### Tuning Ge2BiSb3Te8 (Pm) to a set mean nearest-neighbour distance through the shear strain between [100] and [010]

Question: at which shear strain between [100] and [010] does the mean nearest-neighbour distance of Ge2BiSb3Te8 (Pm) reach 2.8412 Å, within 0.0020 Å? Calculations with r2SCAN in VASP answer it. Runs are available only at 0, +2.25, +4.5 and +6.75 %.

The search starts at 0 %. The result is 2.8806 Å. Since the first value was too high and came from an end setting, the search can only move one way. It moves to +2.25 %, which gives 2.8542 Å.

The value moved the right way, not far enough. Going on to +6.75 % gives 2.8399 Å. This is within the tolerance. The search ends.